**Finding the share of N replaced by C at which Mg4VN4 (P-43m) reaches a given density of states near the Fermi level**

Our task is to locate the share of N replaced by C that brings the density of states near the Fermi level of Mg4VN4 (P-43m) to 0.00 states/eV per atom, within 0.02 states/eV per atom, by means of PBEsol calculations in VASP 6.6.1. The admissible settings for a run are 0, 6.25, 12.5 and 25 %. No other values can be treated.

Starting at 12.5 %, we obtain 0.26 states/eV per atom. The value exceeds the target, but one run does not tell us which way to proceed. We therefore try 0 %, which gives 0.34 states/eV per atom.

The last step went in the wrong direction, so the next run is made on the other side, at 25 %. It gives 0.01 states/eV per atom. This agrees with the target within the tolerance, and the search concludes.

The table that follows records each of the preceding runs, listed in the order in which they were carried out.

| share replaced (%) | DOS within 0.4 eV of the Fermi level (states/eV per atom) |
|---|---|
| 12.5 | 0.26 |
| 0 | 0.34 |
| 25 | 0.01 |